## Finding the share of Cl replaced by Br that gives BeCl2 (Ibam) a chosen lattice parameter c

Task: find the share of Cl replaced by Br that gives BeCl2 (Ibam) a lattice parameter c of 5.2714 Å, within 0.0200 Å. The answer comes from PBE+D3(BJ) calculations done in VASP. The search is limited to the settings 0, 25, 50, 75 and 100 %, since runs are possible there and nowhere else.

The first run, at 50 %, gives 5.3369 Å.

Too high so far. To learn the direction, a second run is made at 25 %, giving 5.2603 Å.

This result is close enough to the target, so no further run is needed.

Interpolated between the runs, 5.2714 Å itself lies at about 28.6 %.